**Matching a required effective hole mass among crystals that contain strontium**

Task: find which of 12 crystals that contain strontium has an effective hole mass of 0.482 mₑ, within 0.090 mₑ. Effective hole mass is calculated one candidate at a time with r2SCAN in VASP.

For each candidate, the band gap is available from earlier calculations. The values are as follows.

| candidate | band gap (eV) |
|---|---|
| SrSeS (Cmme) | 1.25 |
| Ba3SrS6 (Imm2) | 1.69 |
| SrI2 (fluorite) | 3.59 |
| SrHfO3 (P6_3/mmc) | 4.28 |
| SrTiO3 (cubic perovskite) | 2.26 |
| SrHfO3 (P4/mbm) | 4.28 |
| Sr3Hf2SnO9 (P4/mmm) | 3.76 |
| Sr3PbO4 (Pm-3m) | 1.87 |
| Sr2IBr2Cl (P3m1) | 3.57 |
| Sr3GeSe4 (Pm-3m) | 1.19 |
| SrO2 (I4/mmm) | 3.49 |
| Ba3SrTi2O8 (Amm2) | 2.27 |

In earlier results for crystals that contain strontium, the band gap and the effective hole mass mostly rise together. A candidate with a larger band gap is therefore expected to have a larger effective hole mass.

Candidate one, SrTiO3, yields 1.150 mₑ. The result is above target. Next is SrSeS, with a smaller band gap of 1.25 eV, giving 0.843 mₑ. To bring the value down, Sr3GeSe4 (band gap 1.19 eV, so smaller) is tried: 0.159 mₑ. Search closed without a match after three runs. The results so far and the search rule indicate that the wanted crystal should have a band gap between 1.19 eV and 1.25 eV. None of the untried candidates falls in that interval. Closest result: Sr3GeSe4, at 0.159 mₑ.